## Electron affinity across films that contain iodine: finding a suitable candidate

Target: an electron affinity of 2.9 eV, within 0.1 eV. Candidates: 10 films that contain iodine. Method: PBE in VASP 6.6.1, one crystal per run.

The mean nearest-neighbour distances of the candidates, known from earlier calculations, are as follows:

| candidate | crystal structure | film | mean nearest-neighbour distance (Å) |
|---|---|---|---|
| Ca4TeCI2(010) | C2/m | 6.2 Å | 2.647 |
| SrLaI4(001) | C2/c | 6.2 Å | 3.244 |
| LiI(110) | rock salt | 17.0 Å | 2.847 |
| KI(110) | CsCl type | 9.2 Å | 3.709 |
| Cs2SnI4Br2(110) | Imm2 | 20.6 Å | 3.068 |
| KIO4(001) | I4_1/a | 13.0 Å | 1.978 |
| Cs2KI3(001) | – | 11 Å, Cs at the surface | 3.598 |
| Hg2As3I(001) | C2/c | 4.2 Å | 2.605 |
| Ca4AsPI2(010) | C2/m | 8.7 Å | 2.903 |
| Cu2HgI4(101) | I-42m | 16.7 Å | 2.623 |

For films that contain iodine, previous results indicate that the electron affinity mostly falls as the mean nearest-neighbour distance rises: a larger mean nearest-neighbour distance tends to mean a smaller electron affinity. The choice of candidate follows this trend. First up is Cs2KI3(001), with a calculated electron affinity of 1.2 eV. Since the value is too low, the next choice is Ca4AsPI2(010), whose mean nearest-neighbour distance of 2.903 Å is smaller. It yields 2.5 eV. A straight line through the last two results suggests a mean nearest-neighbour distance near 2.689 Å. Ca4TeCI2(010), at 2.647 Å, is the nearest remaining candidate and yields 2.9 eV. That result is within the tolerance, so this crystal is the one sought.